**Selection of sodium-doped crystals by change in volume per atom**

The aim is to identify, among 9 sodium-doped crystals, a crystal whose change in volume per atom is -0.43 % within 0.08 %. Calculations with r2SCAN+SOC in the unnamed code are performed on one candidate at a time. For each candidate the distance to the site's neighbours is known from prior calculations, as set out below.

| candidate | crystal structure | defect | mean distance to neighbours (Å) |
|---|---|---|---|
| Sc2C | CdI2 type | Na-doped, cell of 27 atoms | 2.57 |
| HfC | rock salt | Na-doped, cell of 32 atoms | 2.43 |
| Cu2ZnSnS4 | I-4 | Na-doped, cell of 32 atoms | 2.57 |
| Cu2HgSnTe4 | I-42m | Na-doped, cell of 32 atoms | 2.93 |
| AuSn | NiAs type | Na-doped, cell of 32 atoms | 2.96 |
| W | bcc | Na-doped, cell of 32 atoms | 2.79 |
| Au5Sn | R32 | Na-doped, cell of 24 atoms | 2.93 |
| KNbO3 | Amm2 | Na-doped, cell of 30 atoms | 2.84 |
| Au | fcc | Na-doped, cell of 27 atoms | 2.90 |

Prior results for sodium-doped crystals suggest that the change in volume per atom is mostly smaller where the distance to the site's neighbours is larger, and the search makes use of this relation.

The search begins with Na-doped Au, for which the calculation gives 0.04 %.

As the result is too high, Na-doped AuSn is chosen next, its distance to the site's neighbours of 2.96 Å being larger. It produces -0.43 %.

The value lies within the tolerance of the target, and the crystal sought has been identified after two runs.